### A search over strain along [001] under uniaxial stress for a target volume per atom in CsSrH3 (cubic perovskite)

For CsSrH3 (cubic perovskite), we look for the strain along [001] under uniaxial stress that gives a volume per atom of 23.11 Å³, accepting a deviation of 0.03 Å³. The runs are done with GPAW 26.7.0 at the r2SCAN level. Keep in mind that calculations are possible at -1, 0, +1 and +2 % and at no other settings.

The starting point is 0 %, with a result of 22.94 Å³. Known from physics: stretching a crystal usually gives it more volume. With the current value too low, the search moves to +2 % and obtains 23.27 Å³. A straight line through the last two runs reaches the target at about +1.0 %. The nearest available setting is +1 %, which gives 23.10 Å³. The result is within the tolerance, which completes the search. In total we made three runs.

The following table summarises the runs in the sequence in which they were performed.

```
strain (%)  volume per atom (Å³)
0                          22.94
2                          23.27
1                          23.10
```